Calculations with PET-MAD-S 1.6 in UPET 0.3.1 are made, candidate by candidate, to find which of 15 crystals of space group P-6 reaches a longitudinal speed of sound of 5.070 km/s within 0.200 km/s.

For each candidate, the volume per atom has been obtained in earlier calculations. The values are as follows.

```
candidate    volume per atom (Å³)
Ta2NbV3N6                    10.5
Hf3Rh3Si2Ge                  15.7
GaPt6SiGe                    15.1
Ca3Ag3As2P                   20.8
TaNb2V3N6                    10.5
TaVC2                        10.9
NbVN2                        10.5
TaNbP2                       18.2
Ca3Ag3BiP2                   22.0
Ta5VN6                       11.1
TaNbC2                       12.3
HfWN2                        11.6
TaNbVN3                      10.8
Ca3Ag3SbP2                   21.5
Ta2NbN3                      11.5
```

Among crystals of space group P-6, a larger volume per atom has mostly gone with a lower longitudinal speed of sound in earlier results. The choice of candidate is guided by this.

Calculation of the first candidate, Ca3Ag3BiP2, yields 4.183 km/s. As the last value lies below the target, Ca3Ag3As2P, with a smaller volume per atom of 20.8 Å³, follows. It yields 4.653 km/s. A smaller volume per atom is sought because the last value is too low. The candidate Hf3Rh3Si2Ge (15.7 Å³) is taken and gives 5.067 km/s. This crystal is therefore the one sought, and the search ends after three runs.